This search looks for the isotropic strain that gives TiO2 (anatase) a minimum direct gap of 2.71 eV, within 0.01 eV. Each run is a calculation with PBEsol in the unnamed code. The calculations could be run only at -5.69, -4.64, 0 and +0.2 %.

A first run at 0 % returns 2.44 eV. Too low, then. One point alone does not reveal the direction, so the next run is at +0.2 %. It returns 2.43 eV. By a linear estimate, the target lies near -5.40 %. The next run uses the closest setting, -5.69 %. It returns 2.70 eV. This meets the target closely enough, and the search ends.

The runs are gathered in the table that follows. Their order matches the order in which they were made.

```
strain (%)	minimum direct gap (eV)
0	2.44
0.2	2.43
-5.69	2.70
```